This search asks which of 11 crystals that contain sulfur has a volume per atom of 29.693 Å³, within 0.500 Å³. We calculate the volume per atom with PBEsol in VASP, one candidate at a time. We already know the mean atomic mass of every candidate, as the following table shows.

```
candidate,structure,mean atomic mass (u)
Cd5Se4S,Immm,91
HgTe4S,Pmmn,124
CdZnS2,P-6m2,60
Zn8TeS7,P3m1,55
CsZnPS4,I-4,51
Ga3In5S8,C2,65
SnPb4TeS4,R3m,120
CoS,NiAs type,45
HgSnS2,P3m1,96
ZnCd5SeS5,Cm,72
Zn4S3O,P-43m,47
```

Earlier results for crystals that contain sulfur show that those with a higher mean atomic mass mostly have a larger volume per atom. This guides the choice among the candidates.

The search begins with Ga3In5S8, which gives 22.982 Å³. Too low, so we choose HgSnS2, whose mean atomic mass is higher at 96 u. Its result is 26.419 Å³. Since the value is too low, we move to a higher mean atomic mass and calculate SnPb4TeS4 (120 u), which yields 26.675 Å³. The result falls short of the target. We pick HgTe4S, with a higher mean atomic mass of 124 u, and obtain 29.829 Å³. With this result inside the tolerance, the search is complete.